Which of the crystals that contain zirconium had the formation energy we wanted

Here the task was to find, among 12 crystals that contain zirconium, a crystal with a formation energy of −2.84 eV/atom (tolerance 0.10 eV/atom). We worked through them one by one with revPBE calculations in SIESTA. The table below gave the volume per atom for every candidate, taken from earlier calculations.

| candidate | structure | volume per atom (Å³) |
|---|---|---|
| Zr4HfN5 | I4/m | 12.3 |
| Zr3Ti4VSi8 | Pmm2 | 16.2 |
| ZrTi2Pb3O9 | P4/mmm | 13.5 |
| ZrTaSi4 | Amm2 | 16.1 |
| ZrHfN2F2 | P-4m2 | 11.9 |
| Zr3SiO8 | R-3m | 10.7 |
| ZrHfPb2O6 | P4/mmm | 14.8 |
| Sr2ZrRuO6 | I4/m | 13.6 |
| ZrTiPb2O6 | P4/mmm | 13.8 |
| ZrHfO4 | P-4m2 | 11.7 |
| ZrTi2NiSi4 | Pm | 15.9 |
| ZrTi2PdSi4 | Pm | 16.3 |

Earlier work on crystals that contain zirconium had shown that a larger volume per atom mostly meant a higher formation energy, so we chose accordingly.

1. The search began with ZrTi2NiSi4, at −0.53 eV/atom.
2. It was too high, so we went for a crystal with a smaller volume per atom. That was ZrHfN2F2, at 11.9 Å³, and it came out at −2.41 eV/atom.
3. Joining the last two results with a straight line, we put the target at a volume per atom of roughly 11.0 Å³. We took Zr3SiO8, the closest one left at 10.7 Å³, and got −2.85 eV/atom.

So this was the crystal we had been looking for.